## Which of the crystals that contain tellurium has the wanted band gap

Question: which of 10 crystals that contain tellurium has a band gap of 1.43 eV, within 0.10 eV? The band gap is calculated with PBE0 in the unnamed plane-wave code, one candidate at a time. Structures were relaxed with PBE before these calculations. The mean atomic mass of each candidate is already known:

```
candidate      structure  mean atomic mass (u)
Li2ZrTeO6             R3                    33
HgTe              P3_221                   164
Rb2NiTe2            Immm                    97
MgTe           rock salt                    76
GeSnBi2Sb2Te8         P2                   134
GaCuTe2            I-42d                    97
Zn2Cd2Te3Se          R3m                   102
ZnTe              P6_222                    96
Sr2NiTeO6           I4/m                    46
CdTe              P3_221                   120
```

For crystals that contain tellurium, earlier results indicate that the band gap is mostly smaller where the mean atomic mass is higher. The search uses this to decide which candidate to try. ZnTe is calculated first. It gives 1.77 eV. Above the target. A higher mean atomic mass is needed, so Zn2Cd2Te3Se comes next, with 102 u. Its result is 1.91 eV. The result for Zn2Cd2Te3Se moved away from the target, against the rule of thumb. So the mean atomic mass is not all that counts. The search goes on. Being above the target, this result leads us to CdTe, which has a higher mean atomic mass of 120 u. The calculation returns 1.39 eV. That matches 1.43 eV. Search done after three runs.